The task is to find the strain along [110] under uniaxial stress that gives PbTiO3 (P4mm) a density of 7.979 g/cm³, to within 0.006 g/cm³. The runs use PBEsol in Quantum ESPRESSO. Calculations are available only at the following settings: -0.75, 0, +0.75 and +1.5 %.

The first run, at −0.75 %, gives 7.878 g/cm³.
Starting at an extreme setting gave a value below the target. The remaining candidates therefore all lie on one side, and 0 % is tried next. The result is 7.936 g/cm³.
The last two runs, joined by a straight line, point to about +0.56 %. The run at +0.75 %, the nearest setting, gives 7.975 g/cm³.
This lies within the tolerance of the target, so the search ends after three runs.